Our question concerns Al3Ga4InSb8 (R3m): for which biaxial strain in the (10-10) plane is its density equal to 4.927 g/cm³, within a tolerance of 0.010 g/cm³? We answer it by calculation, using VASP 6.6.1 with PBEsol. It should be kept in mind that runs are possible at -1.2, 0, +1.2 and +2.4 % and at no other settings.

Our starting point is 0 %, which gives 5.081 g/cm³.

The value so far is too high. We know that stretching a crystal usually lowers its density, so the next setting to try is +2.4 %. It gives 4.923 g/cm³. The value agrees with the target of 4.927 g/cm³ within the tolerance, which concludes the search after two runs.